# Searching crystals of space group I4/mmm for a target longitudinal speed of sound

Among 10 crystals of space group I4/mmm, I want one whose longitudinal speed of sound is 7.12 km/s, within 0.10 km/s. I run SevenNet-0 in SevenNet 0.13.0, one candidate after another. Known volumes per atom of the candidates, from earlier calculations:

| candidate | volume per atom (Å³) |
|---|---|
| Ca3Ru2O7 | 12.7 |
| Mg2Ag | 19.8 |
| Ag5Au4 | 18.1 |
| FeNi2 | 10.7 |
| TiAu8 | 17.8 |
| HfRu2Si2 | 15.6 |
| Li3AsO4 | 8.8 |
| Ba2NbO4 | 16.8 |
| Sr4Hf3O10 | 14.7 |
| ThGeTe | 27.5 |

Among crystals of space group I4/mmm, a larger volume per atom has mostly gone with a lower longitudinal speed of sound in earlier results. This guides my choice. I start with ThGeTe. Its longitudinal speed of sound comes out at 3.56 km/s. Too low a result was obtained, and the next candidate, Sr4Hf3O10, was picked for its smaller volume per atom of 14.7 Å³. Its result is 6.04 km/s. Linear estimate: the target lies near a volume per atom of 9.1 Å³. The closest remaining candidate is Li3AsO4 (8.8 Å³), which gives 7.08 km/s. This crystal fits, which ends the search.